# A search for a set effective electron mass across crystals that contain tin

We calculate the effective electron mass of 11 crystals that contain tin one by one with LAK in VASP 6.6.1 until one lands within 0.020 mₑ of 0.457 mₑ.

For each candidate, the band gap is known from earlier calculations and appears in the following table.

| candidate | band gap (eV) |
|---|---|
| ScZnAlSnN4 (Pm) | 1.43 |
| Sc2ZnSnN4 (Pm) | 1.40 |
| HfSi2SnO8 (I-4m2) | 3.86 |
| HfSnO4 (P-42_1m) | 3.47 |
| SnPbSb2Cl2O4 (Amm2) | 2.51 |
| Si5Sn (I-4m2) | 0.79 |
| CsSnBr3 (Pnma) | 2.89 |
| ZrGe2SnO6 (P4/mmm) | 1.70 |
| SnSiO4 (P-42_1m) | 3.08 |
| CsSnF3 (R3c) | 3.93 |
| Si3SnC4 (P-43m) | 2.37 |

Earlier results for crystals that contain tin show that a larger band gap mostly goes with a larger effective electron mass. This guides the choice of the next candidate.

The first candidate is HfSnO4, with an effective electron mass of 0.421 mₑ. Too low. The next choice is HfSi2SnO8, with a larger band gap of 3.86 eV, and it returns 0.451 mₑ. That result matches the target within the tolerance, and this crystal is the one the search looks for.